Here, 12 crystals that contain germanium are candidates for a minimum direct gap of 0.980 eV, with a tolerance of 0.100 eV. Their minimum direct gaps are calculated singly with HSE06@PBE, run in GPAW, until one fits. All structures entered the calculations already relaxed, the relaxation having been done with PBE+D3(BJ). For each candidate, the mean atomic mass is available in advance, as shown here.

```
candidate         mean atomic mass (u)
GeAsSe (Pnna)                     75.5
GeC (wurtzite)                    42.3
ZrGe2SnO8 (Pmm2)                  40.3
GeSbSe (Pnna)                     91.1
GeSnS4 (P2/m)                     53.3
ZnGeBr6 (R3)                      77.2
HfGeTe4 (Cmc2_1)                 126.9
GePbAsP (R3m)                     96.4
CdGeCl6 (R3)                      49.7
SiGeAs2Cl2 (C2)                   53.6
Zr2SiGeO8 (Pmm2)                  34.3
Ga4GeSe8 (C2/m)                   75.6
```

Earlier results for crystals that contain germanium show that those with a higher mean atomic mass mostly have a smaller minimum direct gap, and this guides the choice among the candidates. Beginning with ZnGeBr6, the minimum direct gap is found to be 2.432 eV. With the value above the target, HfGeTe4 is chosen for its higher mean atomic mass of 126.9 u. Its result is 0.589 eV. The result falls short of the target, and the search turns to a lower mean atomic mass. The choice is GePbAsP, at 96.4 u, which yields 1.003 eV. This crystal is therefore the one sought, and the search ends here.